Question: at which biaxial strain in the (010) plane does the in-plane stress of HfTi3Si4 (Pmmm) reach 1.588 GPa, within 0.200 GPa? Calculations with PET-MAD-S 1.6 in UPET answer it. Only the following settings are available: -1, -0.5, +0.5 and +1 %.

The search begins at -1 %, with a result of -2.170 GPa. Because more stretching needs more tensile stress and the current value is too low, the next setting to try is +0.5 %. This yields 0.833 GPa. From the last two runs, a straight line puts the target at about +0.88 %. At +1 % the value is 1.566 GPa. The target was 1.588 GPa. This result is within the tolerance, so the search ends.

For reference, all runs are shown below in order of execution.

\begin{tabular}{lr}
\hline
strain (\%) & in-plane stress (GPa) \\
\hline
-1 & -2.170 \\
0.5 & 0.833 \\
1 & 1.566 \\
\hline
\end{tabular}